Search over pressure for a target volume per atom in Al2PN (P3m1)

For Al2PN (P3m1), the goal is a volume per atom of 13.659 Å³ within 0.070 Å³, and the pressure that gives it is sought through LDA calculations in GPAW 26.7.0. The available settings were limited to 0, 5, 10 and 15 GPa.

The first run, at 0 GPa, gives 14.648 Å³.

It is known that pressure lowers the volume per atom. With the current value too high, this points to 10 GPa, and the result there is 13.644 Å³.

This is within the tolerance, and the search ends after two runs.

Interpolation between the runs puts the setting for exactly 13.659 Å³ at about 9.85 GPa.